Which of 16 films that contain phosphorus reaches an electron affinity of 3.77 eV within 0.06 eV? We answer this by calculating each candidate in turn with SCAN in VASP. Before these calculations, we relax the crystal structures with PBEsol. Previous calculations supply the band gap for each candidate, listed here.

```
candidate,crystal structure,film,band gap (eV)
AlIn4As3P2(100),C2,9.4 Å,1.118
BP(10-10),wurtzite,11.0 Å,0.764
Al5AsP4(100),I-4,17.4 Å,0.709
GaPO4(100),I-4,4.9 Å,3.503
Al2GaInP4(11-20),P3m1,7.8 Å,2.115
GaIn4AsP4(010),Cm,4.1 Å,1.912
B2PN(11-20),P3m1,8.6 Å,1.034
In3As2P(100),Imm2,8.5 Å,1.246
PtP2(001),Pa-3,11.4 Å,0.358
Al2Ga2InP5(100),Imm2,5.9 Å,0.371
Al3Sb2P(100),Cmc2_1,12.5 Å,1.437
Ga3AsP2(100),I-4m2,5.8 Å,0.416
AlGa3AsP3(11-20),R3m,7.8 Å,1.403
AlIn2AsP2(11-20),P3m1,6.1 Å,0.756
Al4AsP3(010),Cm,9.8 Å,1.212
BiP(11-20),R3m,6.1 Å,0.396
```

The search draws on earlier results for films that contain phosphorus, in which the electron affinity is mostly smaller where the band gap is larger. Our first calculation, on In3As2P(100), returns 3.96 eV. Since the value lies above the target, we choose a larger band gap and calculate Al3Sb2P(100) (1.437 eV), which gives 3.93 eV. From a linear estimate, the target lies at a band gap of about 2.456 eV. Among the candidates left, Al2GaInP4(11-20) is closest with 2.115 eV, giving 3.76 eV. Al2GaInP4(11-20) meets the target with 3.76 eV, after three runs.